# Dependence of the density of states near the Fermi level of Pt2Mo (Immm) on thickness of a film with (001) faces

Calculations with PBEsol, performed in GPAW 26.7.0, are used to determine the thickness of a film with (001) faces at which Pt2Mo (Immm) attains a density of states near the Fermi level of 0.88 states/eV per atom, within 0.02 states/eV per atom. The admissible settings for a run are limited to 4.1, 8.3, 12.4 and 16.5 Å.

A first calculation at 12.4 Å gives a value of 0.84 states/eV per atom. With the value too low and the trend unknown, the next run is placed at 16.5 Å, giving 0.76 states/eV per atom. The last step went the wrong way, so the next run is made on the other side, at 8.3 Å. It gives 0.88 states/eV per atom. This satisfies the tolerance. In total the search comprised three runs.